Looking through crystals that contain lead for a given effective hole mass

Among 12 crystals that contain lead, which one has an effective hole mass of 0.8 mₑ to within 0.1 mₑ? We calculate the effective hole mass with PBEsol in VASP 6.6.1, taking one candidate at a time. For each candidate, the band gap is already known from earlier calculations, and we list it below.

| candidate | structure | band gap (eV) |
|---|---|---|
| BaPb3Se4 | Pm-3m | 0.449 |
| ZrHfPb2O6 | I4/m | 2.074 |
| Cs2SnPbBr6 | P4/m | 0.961 |
| HfPbO3 | P4mm | 2.189 |
| GePbC2 | P-4m2 | 0.430 |
| MgPb4Te3Se2 | I-4m2 | 0.431 |
| Sr2TiPbO6 | P4mm | 0.777 |
| Hg3Pb2Te4Se | Imm2 | 0.422 |
| SiPbB2O6 | R-3 | 4.460 |
| ZnHgPbS3 | C2 | 0.412 |
| TaPb2BiO6 | Fm-3m | 0.456 |
| WGePbO6 | P2 | 3.393 |

The search is guided by a trend seen in earlier results for crystals that contain lead, namely that those with a larger band gap mostly also have a larger effective hole mass.

The first candidate is ZnHgPbS3. Its effective hole mass is 0.4 mₑ. Since the value is too low, we choose Cs2SnPbBr6, which has a larger band gap of 0.961 eV. The calculation yields 0.1 mₑ. Contrary to the rule of thumb, Cs2SnPbBr6 takes us further from the target. The band gap evidently does not decide the matter alone, and we continue. To raise the value, the next candidate is ZrHfPb2O6, with a larger band gap, namely 2.074 eV. Its result is 0.7 mₑ. The result agrees with the target within the tolerance, so the search ends with this crystal.